This search aimed to find the biaxial strain in the (001) plane that brings the volume per atom of AuBr (P4_2/ncm) to 27.421 Å³, within 0.040 Å³. All runs used SevenNet-0+D3(BJ) in SevenNet. Calculations could be set up at -1.6, -0.8, 0, +0.8 and +1.6 % and at no other settings.

Starting at 0 %, we obtained 27.246 Å³. Because stretching a crystal usually gives it more volume and the last result was too low, the next setting followed directly: +0.8 %. Its run gave 27.446 Å³. This was within the tolerance, so the search ended after two runs. Interpolated between the runs, exactly 27.421 Å³ would be reached at about +0.700 %.